For YIn2N3 (Immm), the minimum direct gap should reach 0.38 eV, within 0.01 eV. The task is to find the biaxial strain in the (001) plane at which this happens. Each run is a PBE calculation in VASP 6.6.1. Results can be computed for -0.8, 0, +0.8 and +1.6 %, but not for any other setting.

A first run is made at 0 %. It gives 0.47 eV.

This value is too high. One run does not show which way to go. So a second run is made at +1.6 %. It gives 0.38 eV. This is within the tolerance. The search is complete.